Which of these 8 crystals that contain germanium has a shear modulus of 52.99 GPa, within 1.00 GPa? We find out by calculating one candidate after another with PBEsol in the unnamed code. The table lists the volume per atom of every candidate, taken from earlier calculations.

\begin{tabular}{lrr}
\hline
candidate & structure & volume per atom (Å³) \\
\hline
FeCoRuGe & R-3m & 12.204 \\
Ni2Ir2SiGe & P4mm & 12.598 \\
HfSiGe2O8 & Cmm2 & 9.795 \\
CoGe2 & rutile & 16.285 \\
Zn2Ge2SbP3 & C2 & 21.539 \\
HfTaGe & I4/mmm & 17.886 \\
Ba6SiGeO2 & P4/mmm & 29.711 \\
SiGe6Sn5 & P31m & 27.136 \\
\hline
\end{tabular}

The choice is guided by earlier results for crystals that contain germanium, in which a larger volume per atom mostly meant a lower shear modulus.

1. We start with Ni2Ir2SiGe, which gives 59.70 GPa.
2. Above target. Next is CoGe2, with a larger volume per atom of 16.285 Å³. Result: 53.45 GPa.

CoGe2 gives 53.45 GPa, which meets the target of 52.99 GPa. That took two runs.